Target: a density of 6.46 g/cm³ for GaIn3Te4 (I-42m), within 0.06 g/cm³. To get there, the share of In replaced by Al is changed and each run is calculated in VASP 6.6.1 with PBEsol. Calculations are limited to 0, 33.3, 66.7 and 100 %.

At 66.7 % the result is 5.67 g/cm³. Since the value is too low and the trend is unknown, a test run follows at 100 %: 5.29 g/cm³.

That step made things worse, so the search turns round to 33.3 %. Result: 6.18 g/cm³. On a linear estimate the target lies at about 12 %. The closest setting that can be run is 0 %: 6.49 g/cm³. This meets the target of 6.46 g/cm³. Search ends.